At which thickness of a film with (11-20) faces does the ionisation energy of Al2Ga2As3P (R3m) come to 5.716 eV, within 0.020 eV? This is answered with LDA in the unnamed code. Runs are available only at 3.9, 5.9, 7.9 and 9.8 Å.

At 5.9 Å, the first run gives 5.453 eV. This is too low. One run does not show which way to go. So a second run is made at 9.8 Å. It gives 5.394 eV. Moving this way made the value worse. So 3.9 Å, on the other side, is tried next. It gives 5.702 eV. With this, the target is reached. Three runs were needed in total.